This brief searches 11 crystals that contain phosphorus for one whose estimated Vickers hardness is 6.69 GPa, to within 0.20 GPa. Each candidate is calculated in turn with PBE, using VASP 6.6.1. The table lists the bulk modulus of each candidate, taken from earlier calculations.

```
candidate  structure  bulk modulus (GPa)
B3SbAsP         P3m1                 124
Al4AsP3         Amm2                  79
In6AsP5         C222                  57
AlGaSbP          R3m                  61
Al2GaAsP2       Imm2                  75
Al2PN         Pmc2_1                 122
Ga2SbP          P3m1                  55
GaIn5P6         P31m                  62
Al4SbAs2P         Cm                  65
Al2InAsP2       P3m1                  69
AlGa2AsP2       P3m1                  73
```

Earlier results indicate that, for crystals that contain phosphorus, the estimated Vickers hardness is mostly higher where the bulk modulus is higher. The choice of candidates follows this pattern.

Calculating B3SbAsP first gives an estimated Vickers hardness of 16.83 GPa. This is too high, so a crystal with a lower bulk modulus is tried next: Ga2SbP, whose bulk modulus is 55 GPa. It gives 5.17 GPa. A linear estimate from the last two results places the target near a bulk modulus of 64 GPa. The closest remaining candidate is Al4SbAs2P (65 GPa), which yields 5.71 GPa. A linear estimate based on the last two results points to a bulk modulus of about 83 GPa, and Al4AsP3, the nearest remaining candidate at 79 GPa, yields 6.83 GPa. This is the crystal that was sought, and no further candidates need to be checked.